For Ta2Si3C5 (I-4m2), the biaxial strain in the (001) plane giving a density of 6.99 g/cm³ within 0.01 g/cm³ is located with PET-OMAD-S calculations in UPET. The settings available for runs are limited to -0.8, 0, +0.8 and +1.6 %.

The first run, at 0 %, gives 7.11 g/cm³. It is known that stretching a crystal usually lowers its density. With the current value too high, +1.6 % was therefore chosen next, and 6.99 g/cm³ was obtained. This is within the tolerance, and the search ends.